### Dependence of the band gap of ZnBeS2 (P-4m2) on strain along [100] under uniaxial stress

The strain along [100] under uniaxial stress required for ZnBeS2 (P-4m2) to have a band gap of 3.726 eV, within a tolerance of 0.020 eV, is found through a series of HSEsol calculations in VASP. A relaxation with PBEsol preceded these calculations and supplied the crystal structures. Calculations are available only at the settings -3.6, -2.4, -1.2 and 0 %.

Starting at −3.6 %, the calculation returns 3.583 eV. The value from the first run, made at the end of the available range, is too low. The search accordingly moves to the settings that remain on one side, beginning with −2.4 %, which gives 3.721 eV. This is within the tolerance, and the search ends after two runs.